Which of 11 crystals that contain silicon has a bulk modulus of 63.3 GPa, within 5.0 GPa? We calculate the bulk modulus for one candidate at a time. Each run uses GFN1-xTB in tblite. For each candidate, the volume per atom is already known from previous calculations. The table collects them.

| candidate | structure | volume per atom (Å³) |
|---|---|---|
| SiGe2 | P3m1 | 23.5 |
| SiSn4 | R-3m | 31.4 |
| Si4PbC5 | I-4 | 12.1 |
| SiGe2Sn3 | Cm | 27.9 |
| Si3GeC4 | P3m1 | 11.7 |
| Si4Ge6SnPb | P1 | 25.1 |
| Si4GeSn | Pmma | 23.8 |
| Si4Ge5Sn | Imm2 | 23.9 |
| SiC | I2_12_12_1 | 11.6 |
| Si3Ge2SnC2 | Cmm2 | 16.3 |
| Co3IrSi4 | R3 | 12.4 |

Earlier data on crystals that contain silicon help here. In these, the bulk modulus is mostly lower where the volume per atom is larger. This tells us which candidate to try.

The first candidate is Si4GeSn. Its bulk modulus comes out as 77.9 GPa. We are above the target. Next is Si4Ge6SnPb, with a larger volume per atom of 25.1 Å³. Its result is 69.9 GPa. By a straight line through the last two results, we need a volume per atom of about 26.2 Å³. SiGe2Sn3 has 27.9 Å³, the nearest value left. Its result is 66.2 GPa. The target of 63.3 GPa is met by SiGe2Sn3, with 66.2 GPa. In total we made three runs.